## Finding the strain along [0001] under uniaxial stress at which Al3GaS6 (R3) reaches a target maximum zone-centre phonon frequency without LO shift

Question: at which strain along [0001] under uniaxial stress does the maximum zone-centre phonon frequency without LO shift of Al3GaS6 (R3) reach 377 cm⁻¹, within 1 cm⁻¹? Calculations with PBE in the unnamed plane-wave code answer it. Runs are possible only at 0, +0.75, +1.5 and +2.25 %.

At 0 %, the first result is 385 cm⁻¹.

The first run sits at an end of the available range, and its value is too high. This leaves settings on one side only. The next run uses +1.5 % and gives 377 cm⁻¹.

That is within the tolerance. The search ends after two runs.